**Finding the strain along [001] under uniaxial stress that gives Nb2O5 (C2/m) a chosen density**

The question is at which strain along [001] under uniaxial stress the density of Nb2O5 (C2/m) reaches 4.292 g/cm³, within 0.005 g/cm³. Calculations with PET-OMat-S+D3(BJ) in UPET 0.3.1 are used to answer it. Calculations are available only at -1.2, 0, +1.2 and +2.4 %.

At 0 %, the first calculation gives 4.357 g/cm³.

Because stretching a crystal usually lowers its density, the search can respond to a value that is too high in a definite way. It continues with +1.2 %. That run gives 4.324 g/cm³.

Fitting a straight line through the last two runs suggests about +2.4 %. At +2.4 %, the nearest available setting, the value is 4.290 g/cm³.

This meets the target of 4.292 g/cm³ within the tolerance. Three runs were needed in total.